Using PBE in CP2K, I calculated the density for one candidate at a time, to find which of 14 crystals that contain niobium reaches 5.59 g/cm³ within 0.30 g/cm³.

Below is the mean atomic mass of every candidate, which did not need to be calculated:

```
candidate         mean atomic mass (u)
Ta2Nb5C7 (C2/m)                  65.04
ScNbC2 (R-3m)                    40.47
TaNb (Cmmm)                     136.93
Ta5NbN3 (Cm)                    115.52
TaNbO5 (Pmn2_1)                  50.55
Nb3V2N5 (R-3m)                   45.06
NbAl2 (fluorite)                 48.96
Ta2Nb4C3 (Cm)                    85.51
HfNb3O8 (Immm)                   48.77
LaNbO4 (I4_1/a)                  49.30
Li4NbO4 (I4/m)                   20.52
TiNbC2 (P4/mmm)                  41.20
NbMo3N4 (P-3m1)                  54.60
NbAlO4 (P-4m2)                   30.65
```

To choose the next candidate, I relied on earlier results for crystals that contain niobium: those with a higher mean atomic mass mostly show a higher density.

Starting with HfNb3O8, I obtained a density of 6.60 g/cm³. To bring the value down, the next crystal needed a lower mean atomic mass. I took TiNbC2, with 41.20 u, and the result was 6.38 g/cm³. As the value was too high, I moved to NbAlO4, whose mean atomic mass of 30.65 u is lower. It gave 5.04 g/cm³. A linear estimate from the last two results gives a mean atomic mass of about 34.98 u. The closest remaining candidate is ScNbC2, with 40.47 u, which gave 5.72 g/cm³. The search can stop here, as this crystal matches the target value, 5.59 g/cm³.